The question addressed was which of 12 crystals with the half-Heusler structure that contain antimony attains a Fermi velocity of 7.3 ×10⁵ m/s, within 0.3 ×10⁵ m/s. The Fermi velocity was calculated successively for single candidates, using PBEsol with GPAW.

The table below gives the volume per atom of each candidate, as obtained in earlier calculations.

```
candidate  volume per atom (Å³)
CrNiSb                    16.21
MgHgSb                    26.26
CdAgSb                    23.30
ZnNiSb                    16.67
ZrRuSb                    20.44
MgNiSb                    18.04
CdAuSb                    23.40
LiMgSb                    20.97
MgAgSb                    22.51
CdHgSb                    26.54
PtReSb                    19.41
MnAuSb                    21.30
```

Since, for crystals with the half-Heusler structure that contain antimony, a larger volume per atom has mostly been accompanied by a higher Fermi velocity in earlier results, candidates are chosen with this in view. For MgNiSb, calculated first, the result was 6.8 ×10⁵ m/s. A result below the target was obtained, so PtReSb was selected, having a larger volume per atom of 19.41 Å³. The calculation gave 2.7 ×10⁵ m/s. Against expectation, the value for PtReSb lies further from the target. Evidently the volume per atom does not determine the outcome alone. The search was continued. Since the last result was too low, a candidate with a larger volume per atom was taken. For MgHgSb (26.26 Å³), 7.1 ×10⁵ m/s was obtained. The target of 7.3 ×10⁵ m/s is thus met within the tolerance, and the search is concluded after three runs.